# Matching a target density of Ni2PdPtSi4 (Pm) through adjustment of the biaxial strain in the (010) plane

Calculations with PBEsol in VASP 6.6.1 are used to find the biaxial strain in the (010) plane at which the density of Ni2PdPtSi4 (Pm) matches 8.32 g/cm³, with a tolerance of 0.01 g/cm³. Runs were possible at 0, +0.8, +1.6 and +2.4 % only, and the discussion below is confined to these settings.

As a starting point, the calculation at +1.6 % gives 8.23 g/cm³. At +0.8 %, the calculation gives 8.28 g/cm³. This setting was selected because the preceding value was too low and because stretching a crystal usually lowers its density.

The straight line defined by the last two results crosses the target at roughly +0.16 %. The run at 0 %, the nearest setting, gives 8.32 g/cm³. This lies within the tolerance, and the search therefore ends after three runs.